An ionisation energy of 4.62 eV, within 0.06 eV, is sought among 11 films with (11-20) faces that contain tin. For this purpose, the candidates are calculated individually with VASP 6.6.1 at the PBEsol level.

The candidates are listed below together with their band gap, taken from earlier calculations.

```
candidate          crystal structure             film  band gap (eV)
SnC(11-20)                      P3m1            3.5 Å          0.198
Sn2SeS(11-20)                   R-3m            8.3 Å          0.732
SiSnC(11-20)                    P3m1            3.6 Å          1.084
SrAlSnH(11-20)                  P3m1            4.5 Å          0.248
GeSn4Te4Se(11-20)                R3m            4.3 Å          0.649
CdSnTeSe(11-20)                  R3m            6.4 Å          1.284
ZnSnN2(11-20)                   P3m1            3.4 Å          0.858
Ge3Sn(11-20)                     R3m  6.3 Å, H-capped          0.969
Cs2SnF6(11-20)                 P-3m1            6.3 Å          5.482
Li2SnN2(11-20)                 P-3m1            6.5 Å          0.835
Sn5Te4Se(11-20)                 R-3m            4.4 Å          0.839
```

For films with (11-20) faces that contain tin, a larger band gap has been found in earlier results to go mostly with a higher ionisation energy, and the selection was guided accordingly.

Starting with SiSnC(11-20), a value of 5.14 eV is obtained. Since the value is too high, the search moves to a smaller band gap. For SrAlSnH(11-20), with 0.248 eV, 3.78 eV is obtained. A straight line through the last two results places the target at a band gap of about 0.764 eV. Of the remaining candidates, Sn2SeS(11-20) (0.732 eV) comes closest and gives 4.55 eV. Assuming a linear relation between the last two points, the target corresponds to a band gap of roughly 0.776 eV. Among the candidates left, Li2SnN2(11-20) is closest at 0.835 eV, and it yields 4.41 eV. The result for Li2SnN2(11-20) departs from the target despite the rule of thumb. Since the band gap is evidently not all that matters, the search is continued with the remaining candidates. With the result below the target, Ge3Sn(11-20) is selected next for its larger band gap of 0.969 eV. This yields 4.60 eV. As this value lies within the tolerance of the target, the search among the crystals was concluded with this candidate.